Using PBE in the unnamed plane-wave code, runs at several settings of shear strain between [0001] and [1-100] are made until the minimum direct gap of GeSnTeSe (R3m) lies within 0.008 eV of 0.316 eV. Runs can be done only at 0, +1.12, +2.25 and +3.38 %.

At +1.12 %, the first run gives 0.383 eV. Too high so far. A second run at +2.25 %, needed to see the direction, gives 0.337 eV.

Right direction, too short a step: +3.38 % is tried next and gives 0.296 eV. Final answer: none of the settings works. The results for +2.25 % and +3.38 %, two neighbouring settings, bracket the target of 0.316 eV, but both lie outside the tolerance. The best is +3.38 %, with 0.296 eV. Linear interpolation reaches the target at roughly +2.8 %.